# Crystals of space group I-4m2: matching a target effective electron mass

The task is to find which of 12 crystals of space group I-4m2 has an effective electron mass of 0.148 mₑ, within 0.020 mₑ. The effective electron mass is calculated for one candidate at a time, with PBEsol in SIESTA 5.4.2. The minimum direct gap of every candidate is known from earlier calculations. It is listed below.

```
candidate,minimum direct gap (eV)
AlGa4N5,2.12
AlGa2As2P,1.38
Y2ScInN4,0.70
Zn5TeS4,1.42
LiZnAgS2,0.77
B3PN2,1.50
GaIn4As2P3,0.31
KAlF4,6.44
KGaF4,5.05
Al2BAsP2,0.70
YSc2InN4,0.63
KInF4,3.77
```

Earlier results cover crystals of space group I-4m2. In them, a larger effective electron mass usually accompanies a larger minimum direct gap. That trend guides which candidate comes next. The first candidate is LiZnAgS2. Its effective electron mass comes out at 0.105 mₑ. The value falls short. A larger minimum direct gap should help. AlGa2As2P has 1.38 eV and gives 0.092 mₑ. With AlGa2As2P, the result drifted away from the target. So the minimum direct gap is only a rough guide. The search goes on. Since the value is below the target, AlGa4N5 follows, its minimum direct gap of 2.12 eV being larger. It returns 0.184 mₑ. Linear estimate: the target lies at a minimum direct gap of about 1.83 eV. Among those left, B3PN2 is closest, with 1.50 eV. It gives 0.405 mₑ. For B3PN2, the value went the wrong way. The rule of thumb failed here. The minimum direct gap alone does not decide. The search continues. Being too high, this points towards a smaller minimum direct gap. The candidate Zn5TeS4, with a minimum direct gap of 1.42 eV, gives 0.158 mₑ. This is the crystal sought. The search is complete.